Finding the biaxial strain in the (0001) plane at which Cd4TeSeS2 (R3m) reaches a target density

We want the biaxial strain in the (0001) plane at which Cd4TeSeS2 (R3m) has a density of 5.427 g/cm³, give or take 0.010 g/cm³. To find it we run PBEsol calculations with VASP. We're limited here, because the only settings available for a run are -2, -1, 0, +1 and +2 %.

Beginning at +2 %, the result is 5.251 g/cm³. The value so far is too low, and since stretching a crystal usually lowers its density, the next setting to try is +1 %, which gives 5.310 g/cm³. A straight line through the last two runs reaches the target at about -1.0 %. The nearest setting we can use is -1 %, and it gives 5.429 g/cm³. That is close enough, and with three runs made the search is finished.